Which of the crystals of three elements had the maximum zone-centre phonon frequency without LO shift we wanted

The search ran over 13 crystals of three elements, looking for a maximum zone-centre phonon frequency without LO shift of 763 cm⁻¹ within 20 cm⁻¹. Candidates were calculated one after another with GFN1-xTB in tblite.

The table below gave the bulk modulus for every candidate, taken from earlier calculations.

```
candidate  structure  bulk modulus (GPa)
Al6AsP5           R3                  69
In4As3P        P-43m                  56
Cu3BrCl2        Immm                  78
Al4AsP3         Amm2                  70
Ge4Sn5Pb         R3m                  54
Mo6SbSe8         R-3                  59
Si5SnN8         R-3m                 230
Si2Ge3Sn          Cc                  75
Si7PbC8        F-43m                 192
IrRu3O8         Cmmm                 172
Be4Te3Se       P-4m2                  86
Al2In3P5       I-4m2                  70
LiZnC12       P6/mmm                 117
```

We relied on a trend from earlier results for crystals of three elements: a higher bulk modulus mostly came with a higher maximum zone-centre phonon frequency without LO shift.

We picked Ge4Sn5Pb to start with, and it came out at 238 cm⁻¹. It was too low, so we went for a crystal with a higher bulk modulus. That was IrRu3O8, at 172 GPa, and it came out at 562 cm⁻¹. To bring the value up, the next pick had a higher bulk modulus. It was Si7PbC8, whose bulk modulus was 192 GPa, and the result was 740 cm⁻¹. The value was too low. Next came Si5SnN8, a crystal with a higher bulk modulus (230 GPa), and it gave 776 cm⁻¹. That result met the target, and we were done after four runs.